Screening crystals that contain silver for a given formation energy

We search 11 crystals that contain silver for a formation energy of -0.2164 eV/atom, allowing 0.0300 eV/atom. The formation energy of each candidate is computed separately with PBEsol in VASP.

The known mean atomic mass of all candidates is listed in the following table.

```
candidate           mean atomic mass (u)
GaAgSeO (Pm)                        68.1
InAgSe2 (I-42d)                     95.2
AlCuAg2 (P4/mmm)                    76.6
Ba2LaAg5Se6 (C2/m)                 101.9
AlGa3Ag4Te8 (C2)                   105.5
AgIrSi2 (Pmn2_1)                    89.1
Ag3Au3Sb2 (R3m)                    144.8
AlGaAg2Se2S2 (C2)                   66.8
Ag12W (Im-3)                       113.7
AgNO3 (R3m)                         34.0
Ag3Pb (Fm-3m)                      132.7
```

Candidates are chosen using a trend seen in earlier results for crystals that contain silver. Those with a higher mean atomic mass mostly show a higher formation energy.

First, InAgSe2: the result is -0.3712 eV/atom.

The value is short of the target, so we pick AlGa3Ag4Te8, whose mean atomic mass is higher at 105.5 u. The calculation gives -0.2422 eV/atom.

That meets the target of -0.2164 eV/atom within the tolerance. The search ends here, after two runs.